The question here is at which biaxial strain in the (110) plane the mean nearest-neighbour distance of Cd2TeSe (P-4m2) reaches 2.7021 Å, within 0.0010 Å. We'll answer it with r2SCAN calculations in the unnamed code. We can only run it at -3.6, -2.4, -1.2 and 0 %, so those are the settings to pick from.

We start at 0 % and get 2.7170 Å. The value so far is too high, and we know that stretching a crystal usually moves its atoms apart. That points us to -2.4 %, which gives 2.7044 Å. The last step went the right way but not far enough, so we go further, to -3.6 %. That gives 2.6983 Å. No available setting hits the target. The results for -3.6 % and -2.4 %, which are next to each other, lie on either side of 2.7021 Å, but both fall outside the tolerance. The closest is -2.4 %, with 2.7044 Å. Linear interpolation between them gives about -2.9 %.

Putting all of those runs in one place, in order, gives the following table.

\begin{tabular}{lr}
\hline
strain (\%) & mean nearest-neighbour distance (Å) \\
\hline
0 & 2.7170 \\
-2.4 & 2.7044 \\
-3.6 & 2.6983 \\
\hline
\end{tabular}